We search for the pressure that gives K2SnPbBr6 (P4/mmm) a lattice parameter a of 5.8297 Å within 0.0080 Å. The lattice parameter a is calculated with PBE in the unnamed plane-wave code. Only the settings 0, 0.5, 1 and 2 GPa are available for calculation.

A first calculation at 0.5 GPa gives 5.8764 Å. The last result was too high. The relevant physical fact is that pressure usually shortens the lattice parameters. Accordingly, 2 GPa was chosen next. This run gave 5.7576 Å. A linear estimate from the last two runs places the target near 1.09 GPa. The run at 1 GPa, the nearest available setting, gives 5.8329 Å. This is within the tolerance. The search is complete.